# Screening crystals of space group P3m1 for a target volume per atom

Among 12 crystals of space group P3m1, the one with a volume per atom of 12.34 Å³, within 0.80 Å³, was sought by calculating one candidate after another with PET-MAD-S 1.6 in UPET 0.3.1.

For every candidate, the table below gives the mean atomic mass, which was known beforehand.

| candidate | mean atomic mass (u) |
|---|---|
| AlGa2AsN2 | 44.89 |
| TaW3CN3 | 98.31 |
| Cd4Te2SeS | 101.98 |
| Si11C | 26.75 |
| GaCuTeSe | 84.96 |
| Y3Sc2AlN6 | 38.97 |
| Li2TaNbN2Cl2 | 48.33 |
| TaSi4C5 | 35.33 |
| Si2Sn3C3 | 56.04 |
| MgZnSe2 | 61.91 |
| ZnPbSe2 | 107.63 |
| SiC5 | 14.69 |

Among crystals of space group P3m1, a higher mean atomic mass has mostly gone along with a larger volume per atom in earlier results, which served as a guide in this search.

The first calculation, for ZnPbSe2, gives a volume per atom of 30.27 Å³. Since the result lies above the target, the next candidate has a lower mean atomic mass. It is Y3Sc2AlN6, at 38.97 u, and it gives 12.45 Å³. This is the crystal that was sought, and the search ends here.